The target is a band gap of 2.566 eV, within 0.200 eV, among 12 crystals of space group R3m that contain oxygen. Calculations with r2SCAN in Quantum ESPRESSO were done for one candidate at a time. Prior to the calculations reported here, each structure was relaxed with PBEsol.

The following table lists the known mean atomic mass of each candidate.

```
candidate  mean atomic mass (u)
ZnCuO2                    40.23
KBrO3                     33.40
CaTiO3                    27.19
KNbO3                     36.00
K2TaNbO6                  44.80
CsLiTa2O6                 59.77
LiNbO3                    29.57
SrTiO3                    36.70
KClO3                     24.51
MgZnO2                    30.42
Zn3Cu2O5                  40.32
Mg2Zn3O5                  32.47
```

In earlier results for crystals of space group R3m that contain oxygen, the mean atomic mass and the band gap mostly move in opposite directions, with a higher mean atomic mass going with a smaller band gap, and this guided the choice.

1. For the first candidate, ZnCuO2, the band gap is 0.000 eV.
2. The value is below the target, so the next candidate has a lower mean atomic mass. This is KClO3 (24.51 u), which gives 5.586 eV.
3. Based on a straight line through the last two results, the mean atomic mass needed is about 33.01 u. The closest remaining candidate is KBrO3 (33.40 u), giving 3.921 eV.
4. As this is too high, a crystal with a higher mean atomic mass was needed, and SrTiO3, at 36.70 u, gives 2.503 eV.

Since this is within the tolerance, the search ended here with the crystal that was being looked for, having needed four runs.